### How the biaxial strain in the (0001) plane can bring Ti2VSnSe8 (P-3m1) to a wanted maximum atomic spin moment

To find out at which biaxial strain in the (0001) plane the maximum atomic spin moment of Ti2VSnSe8 (P-3m1) equals 0.96 μB to within 0.02 μB, a series of LDA calculations was run in GPAW. The crystal structures used here had already been relaxed with PBE+D3(BJ) before these calculations were carried out. Only the settings -3.6, -2.4, -1.2 and 0 % were available for the runs.

Starting at 0 %, the calculation returns 1.06 μB.

Run one used an end setting and came out too high. That leaves settings on one side only. Next is -2.4 %, which gives 0.77 μB.

The last two runs give a straight line that meets the target at roughly -0.8 %, and the run at the closest available setting, -1.2 %, gives 0.95 μB.

This is close enough to the target of 0.96 μB, so the search ended after three runs.